A wanted band gap among crystals that contain sodium

Task: among 8 crystals that contain sodium, find one with a band gap of 2.05 eV, within 0.20 eV. The band gap is calculated one candidate at a time with r2SCAN+rVV10 in VASP. Structures come from an earlier relaxation with PBE.

Candidates with their known mean atomic mass:

| candidate | mean atomic mass (u) |
|---|---|
| NaLuBiI (P4/mmm) | 133.46 |
| Na2TaNbO6 (P4/mmm) | 41.58 |
| NaBi (P4/mmm) | 115.98 |
| NaLuTi2O6 (Amm2) | 38.97 |
| NaAgBi2P4Se12 (P1) | 81.02 |
| NaLaW2O8 (I-4) | 54.80 |
| Na2LiSc3S6 (P2/m) | 31.68 |
| BaNa2MgP2O8 (P-3) | 28.40 |

For crystals that contain sodium, a higher mean atomic mass has mostly come with a smaller band gap in earlier results, and the choice uses this. NaBi comes first, with a band gap of 0.00 eV. The last result is below the target, so the search moves to a lower mean atomic mass. NaAgBi2P4Se12, with 81.02 u, gives 1.98 eV. Done in two runs: this crystal is the one that was looked for.